Here is how I searched the 12 crystals of space group Amm2 that contain carbon for one with a density of 7.2 g/cm³, to within 0.3 g/cm³. Each density was calculated separately with MACE-MPA-0 in MACE 0.3.16. For every candidate the mean atomic mass was already available, as the table below shows.

\begin{tabular}{lr}
\hline
candidate & mean atomic mass (u) \\
\hline
Ta2VCN2 & 75.48 \\
Ti4V4CN7 & 31.58 \\
Hf3VCN3 & 80.06 \\
Si4GeC3 & 27.63 \\
Si5C3 & 22.06 \\
CoAgC2 & 47.71 \\
CrW2As2C & 96.92 \\
TaMo2CN2 & 68.81 \\
Ti4Cr4CN7 & 31.84 \\
Ge3Pb4C & 132.34 \\
Ta6CN5 & 97.31 \\
Ge3SnPb3C & 121.28 \\
\hline
\end{tabular}

Since earlier results for crystals of space group Amm2 that contain carbon show that a higher mean atomic mass mostly comes with a higher density, I let this guide the choice.

1. To begin with I took Si5C3, which gave 2.9 g/cm³.
2. Since the result was below the target, I moved to TaMo2CN2, with a higher mean atomic mass of 68.81 u, and got 11.1 g/cm³.
3. On a straight line through the previous two points the target falls at a mean atomic mass of about 46.58 u. Taking the nearest candidate left, CoAgC2 (47.71 u), gave 7.4 g/cm³.

That makes this crystal the one being looked for, and the search stops here.